## Search for the thickness of a film with (0001) faces that gives AlCoO3 (R-3) the wanted mean nearest-neighbour distance

Using VASP 6.6.1 with PBEsol, a series of runs for AlCoO3 (R-3) was made to locate the thickness of a film with (0001) faces that gives a mean nearest-neighbour distance of 1.8300 Å to within 0.0020 Å. At 4.3, 8.6, 12.9 and 17.1 Å, and at no other setting, runs could be performed.

At 8.6 Å, the initial value is 1.8252 Å. With the result too low and no direction yet known, a second calculation at 12.9 Å gives 1.8300 Å. With this value inside the tolerance, the search is complete.